The aim was to find the pressure for which the maximum zone-centre phonon frequency without LO shift of WS2 (P6_3/mmc) equals 447 cm⁻¹ within 1 cm⁻¹. All runs used PBE+D3(BJ) in VASP. Calculations are available only at the following settings: 0, 1, 2 and 3 GPa.

We began at 0 GPa, which yields 438 cm⁻¹. A value below the target at the limiting setting restricted the search to the settings on the opposite side. Accordingly, 1 GPa was chosen for the second run, and it gave 441 cm⁻¹. A straight line through the last two runs reaches the target at about 3.0 GPa. The nearest available setting, 3 GPa, gives 447 cm⁻¹. This lies within the tolerance of the target value, and the search therefore stops here.